The task is to find which of 13 films that contain sulfur has a surface energy of 0.19 J/m², within 0.03 J/m². Single-candidate runs with PBE in Quantum ESPRESSO are used. Values of the mean nearest-neighbour distance from earlier calculations are given for each candidate in the table below.

<table>
<tr><th>candidate</th><th>crystal structure</th><th>film</th><th>mean nearest-neighbour distance (Å)</th></tr>
<tr><td>MgZn4Se4S(11-20)</td><td>R3m</td><td>4.0 Å</td><td>2.3751</td></tr>
<tr><td>CdS(11-20)</td><td>NiAs type</td><td>7.6 Å</td><td>2.6418</td></tr>
<tr><td>La2SO2(11-20)</td><td>P-3m1</td><td>6.1 Å</td><td>2.4436</td></tr>
<tr><td>MnS(001)</td><td>rock salt</td><td>5.1 Å</td><td>2.5254</td></tr>
<tr><td>Zn2CdS3(100)</td><td>I-4m2</td><td>7.9 Å</td><td>2.3455</td></tr>
<tr><td>Rb2S3(100)</td><td>Cmc2_1</td><td>15.1 Å</td><td>2.5798</td></tr>
<tr><td>MgZn4S5(11-20)</td><td>R3m</td><td>5.8 Å</td><td>2.3054</td></tr>
<tr><td>Co2SbAsS2(001)</td><td>P2_1</td><td>17.2 Å</td><td>2.3005</td></tr>
<tr><td>CrAgS2(11-20)</td><td>R3m</td><td>5.3 Å</td><td>2.3439</td></tr>
<tr><td>Rb2S(111)</td><td>antifluorite</td><td>9.0 Å</td><td>3.3921</td></tr>
<tr><td>MgS(10-10)</td><td>P6_3mc</td><td>7.0 Å</td><td>2.3979</td></tr>
<tr><td>Cr3S4(001)</td><td>C2/m</td><td>16.2 Å</td><td>2.3188</td></tr>
<tr><td>ZrS(110)</td><td>P4/nmm</td><td>7.7 Å</td><td>2.5301</td></tr>
</table>

Among films that contain sulfur, a larger mean nearest-neighbour distance mostly goes with a lower surface energy, according to earlier results. The choice of the next candidate follows this trend.

The search begins with Rb2S(111), for which the calculated surface energy is 0.15 J/m². This is too low, so a crystal with a smaller mean nearest-neighbour distance is next: CdS(11-20), with a mean nearest-neighbour distance of 2.6418 Å. It gives 0.19 J/m². With a deviation from 0.19 J/m² inside the tolerance, this crystal is the one sought.